The question addressed here is which of 10 crystals that contain nitrogen reaches a formation energy of -0.64 eV/atom, with a tolerance of 0.03 eV/atom. It is answered by calculating the formation energy with PBE+D3(BJ) in SIESTA, candidate by candidate. For each candidate, the mean nearest-neighbour distance is available from earlier work and appears in the table below.

| candidate | structure | mean nearest-neighbour distance (Å) |
|---|---|---|
| AlIn7N8 | P-42m | 2.0992 |
| AlGa3In2N6 | P3m1 | 1.9740 |
| GaInN2 | Cm | 2.0208 |
| Al2PN | P3m1 | 2.0302 |
| AlGa2In3N6 | Cm | 2.0092 |
| Sn3N4 | I-43d | 2.1056 |
| ZnSnN2 | R-3m | 2.2482 |
| MgGeN2 | R-3m | 2.0998 |
| LiAlSi2N4 | I-4 | 1.8020 |
| Al2GaIn3N6 | Cm | 1.9882 |

Previous results for crystals that contain nitrogen suggest that the formation energy is mostly higher when the mean nearest-neighbour distance is larger, and the candidates are chosen accordingly.

For the first candidate, AlIn7N8, the calculation yields -0.26 eV/atom. With the value too high, Al2GaIn3N6 is chosen next for its smaller mean nearest-neighbour distance of 1.9882 Å. The calculation returns -0.64 eV/atom. This crystal therefore meets the target of -0.64 eV/atom within the tolerance and is the one sought.